To find the biaxial strain in the plane normal to [001] that gives Nb (bcc) a shortest interatomic distance of 2.836 Å within 0.001 Å, I ran r2SCAN calculations in the unnamed plane-wave code. We can only run the calculations at -3, -2.5, -2, -1.5, -1, -0.5 and 0 %.

Run one, at 0 %: 2.862 Å. The value so far is too high. Since stretching a crystal usually moves its atoms apart, the next run was −0.5 %, which gave 2.857 Å. A linear estimate through the last two runs gives about −2.60 %. −2.5 % is the nearest setting there, with 2.841 Å. The linear estimate from the last two runs is about −3.13 %. The closest setting available is −3 %, giving 2.837 Å. The result is within the tolerance. The search is finished after four runs.